Question: at which pressure does the mean nearest-neighbour distance of BaHfGa2O6 (I-42m) reach 2.050 Å, within 0.001 Å? We answer this with PBEsol calculations in VASP 6.6.1. Runs are only possible at 0, 1.5, 3, 4.5 and 6 GPa.

The first run, at 0 GPa, gives 2.067 Å. The search stands at a value that is too high. It is known that pressure usually brings the atoms closer together. Following that, the next setting is 3 GPa. It gives 2.058 Å.

A linear estimate from the last two points puts the target near 5.7 GPa. We run 6 GPa, the closest setting. It gives 2.049 Å. We have our setting. 6 GPa yields 2.049 Å, within range of 2.050 Å, after three runs.